We sought the biaxial strain in the (001) plane at which the band gap of AlGa2As3 (Imm2) reaches 1.912 eV to within 0.010 eV, using mBJ calculations in VASP. The structures were not relaxed in this step but had already been optimised with PBEsol. Runs are available at -1.6, -0.8, 0, +0.8 and +1.6 % and at no other settings.

The first run was performed at −1.6 % and gave 1.939 eV. An extreme setting was used for the first run, and its value exceeded the target. The remaining candidates therefore all lay to one side of it. Moving to −0.8 % gave 1.909 eV. The result is within the tolerance, and no further runs were needed. In total the search took two runs. Interpolating the results, a value of exactly 1.912 eV would be expected at approximately −0.880 %.